**The effective electron mass of crystals of four elements: a targeted screening**

This search looks among 13 crystals of four elements for one whose effective electron mass is 0.31 mₑ within 0.04 mₑ, calculating candidates one by one with revPBE in VASP. The calculations start from structures that had already been relaxed with PBE.

The minimum direct gap of each candidate is known from earlier calculations and is listed in the following table.

| candidate | structure | minimum direct gap (eV) |
|---|---|---|
| LaTaSn2O6 | C2/m | 2.136 |
| Al3Ga2BN6 | P3m1 | 2.854 |
| Ba2ZrTiO6 | P4/mmm | 2.318 |
| SrSc2ZrO6 | R32 | 3.181 |
| AlIn2As2P | P3m1 | 0.445 |
| Ba2TiPbO6 | P4/mmm | 1.040 |
| AlGaWO6 | P-42_1m | 1.268 |
| LaMg2TaO6 | C2/m | 3.353 |
| Sc2Al3BN6 | P3m1 | 2.531 |
| SrSc2TiO6 | R32 | 2.373 |
| LaZr2CuO6 | P4/mmm | 1.105 |
| LaHf2CuO6 | P4/mmm | 1.155 |
| LaTaPb2O6 | C2/m | 2.150 |

Previous results for crystals of four elements suggest that their effective electron mass mostly rises with the minimum direct gap, being larger where the minimum direct gap is larger. This relation guided which candidates were tried.

We begin with LaMg2TaO6, which gives 0.61 mₑ.

The value exceeds the target, so the next candidate has a smaller minimum direct gap. This is Al3Ga2BN6, with 2.854 eV, and it gives 0.32 mₑ.

That places it within the tolerance, and the search concludes after two runs.